At what biaxial strain in the (110) plane does the static permittivity of CsCl (CsCl type) reach 10.0, within 0.1? We answer this with calculations using PBE in Quantum ESPRESSO. Only the following settings are available for runs: -0.75, 0, +0.75 and +1.5 %.

We begin at -0.75 % and obtain 9.7. An initial calculation at the limit of the range gave a value below the target. Only settings in one direction are therefore left, and 0 % follows with 10.1. The value falls within the tolerance, so no further runs are needed. In all, the search took two runs. For the exact value of 10.0, interpolation between the runs gives a setting of about -0.187 %.